I wanted to find, among 13 films with (110) faces that contain cadmium, one with a density of states near the Fermi level of 0.796 states/eV per atom give or take 0.030 states/eV per atom. Each candidate was calculated in turn with PBEsol in VASP.

I collected the mean nearest-neighbour distance of the candidates from earlier calculations in this table:

```
candidate        crystal structure                     film  mean nearest-neighbour distance (Å)
YCdPt(110)                    I4mm                    5.2 Å                               2.7701
Cd2SeS(110)                 P4/mmm                    8.3 Å                               2.6978
MnAlCdCu(110)                 P4mm                    8.0 Å                               2.5643
Li5Cd2(110)                      –  11 Å, Cd at the surface                               2.8475
CaLa2ScCd4(110)                  –  11 Å, Sc at the surface                               3.1285
ZrCd2(110)                  I4/mmm                   11.0 Å                               3.0010
CdPtPb(110)                      –   9 Å, Cd at the surface                               2.7573
CdO(110)                 rock salt                    5.0 Å                               2.2988
In4CdAu(110)                     –   9 Å, Cd at the surface                               2.8665
CaLa2YCd4(110)                   –   11 Å, Y at the surface                               3.2098
SmCd(110)                CsCl type                    5.4 Å                               3.1898
CdCoIrSi(110)                 P4mm                    8.0 Å                               2.4430
MgTa2CdN4(110)                   –   9 Å, Cd at the surface                               2.1271
```

For films with (110) faces that contain cadmium, earlier results show that those with a larger mean nearest-neighbour distance mostly have a higher density of states near the Fermi level, so I used that to guide the choice.

1. First I calculated In4CdAu(110) and got 0.445 states/eV per atom.
2. That is too low. The next candidate has a larger mean nearest-neighbour distance. It is ZrCd2(110), at 3.0010 Å, and it gives 0.790 states/eV per atom.

That matches 0.796 states/eV per atom, so this is the crystal I was after, found in two runs.